The question for KYS2 (R-3m) is which biaxial strain in the (0001) plane gives a density of 2.988 g/cm³ within 0.010 g/cm³. Runs with PBE in the unnamed plane-wave code settle it. The available runs cover -3, -1.5, 0, +1.5 and +3 % and no other settings.

The first run, at -3 %, gives 3.179 g/cm³. Setting -1.5 % is tried next and gives 3.112 g/cm³. The choice follows from the last result being too high, since stretching a crystal usually lowers its density.

The straight line through the last two results meets the target at roughly +1.3 %. Running at the nearest setting, +1.5 %, gives 2.985 g/cm³. The result is close enough to 2.988 g/cm³, and no further runs are needed.